**Finding the pressure that sets the lattice parameter b of TiSnPb2O6 (Pmm2)**

This search looks for the pressure at which the lattice parameter b of TiSnPb2O6 (Pmm2) comes to 7.8395 Å, within 0.0050 Å. Each run uses PBEsol in VASP. Only the values 0, 2, 4, 6 and 8 GPa can be sampled in the calculations.

The search begins at 0 GPa, which gives 7.9355 Å. The value is too high at this point. We moved to 4 GPa, since pressure usually shortens the lattice parameters. The new value is 7.8881 Å. From a straight line through the last two points, the target lies at about 8.1 GPa. The run at 8 GPa gives 7.8421 Å. At 8 GPa, the value is 7.8421 Å. This meets the target of 7.8395 Å. The search took three runs.